Adjustment of the mean nearest-neighbour distance of Zr2TiN3 (P2_1/m) by variation of biaxial strain in the (010) plane

For Zr2TiN3 (P2_1/m), the biaxial strain in the (010) plane was sought at which the mean nearest-neighbour distance equals 2.2036 Å to within 0.0010 Å, using CP2K 2026.2 with PBEsol. Runs can be carried out at -2, -1, 0, +1 and +2 % and at no other settings.

An initial calculation at 0 % resulted in 2.1884 Å. Because stretching a crystal usually moves its atoms apart, a result that is too low indicates on which side the next setting lies. +2 % was therefore run, giving 2.2077 Å.

As the results at 0 % and +2 % fall on either side of the target, +1 % was calculated next and gave 2.2041 Å. The required value of 2.2036 Å is reproduced within the tolerance. No further settings were tried. If exactly 2.2036 Å is required, interpolation between the runs gives a setting of about +0.97 %.